Selecting from crystals of three elements a crystal of given minimum direct gap

The question is which of 12 crystals of three elements has a minimum direct gap of 4.06 eV, to within 0.10 eV. The minimum direct gap is calculated for one candidate at a time with VASP at the optB86b-vdW level. Structural relaxation had been carried out in advance with PBE.

The table below gives the mean atomic mass of each candidate, which is known in advance.

| candidate | mean atomic mass (u) |
|---|---|
| Al4GaN5 (R3m) | 24.77 |
| Cs2PbO3 (Cmc2_1) | 86.84 |
| AlBN2 (P3m1) | 16.45 |
| NaNbO3 (R-3) | 32.78 |
| ScGa2N3 (P6_3mc) | 37.74 |
| Pb5TeS4 (R-3m) | 129.18 |
| CsPbCl3 (Amm2) | 89.29 |
| TiSi3O8 (P-4) | 21.68 |
| CsPbCl3 (cubic perovskite) | 89.29 |
| HfSnO4 (I4_1md) | 60.20 |
| ZrGeO4 (I-4m2) | 37.98 |
| HfGeO4 (Cmmm) | 52.52 |

In earlier results for crystals of three elements, the mean atomic masses and minimum direct gaps have mostly moved in opposite directions, a higher mean atomic mass usually meaning a smaller minimum direct gap. The selection follows this pattern.

For Cs2PbO3, the first crystal calculated, the minimum direct gap is 1.45 eV. As the result falls short of the target, the next candidate should have a lower mean atomic mass. TiSi3O8, with 21.68 u, yields 4.38 eV. A linear estimate places the target at a mean atomic mass of about 28.80 u, and the remaining candidate nearest to it is NaNbO3, whose mean atomic mass is 32.78 u. Its result is 4.08 eV. As the value lies within the tolerance of the target, this crystal is the one sought, found after three runs.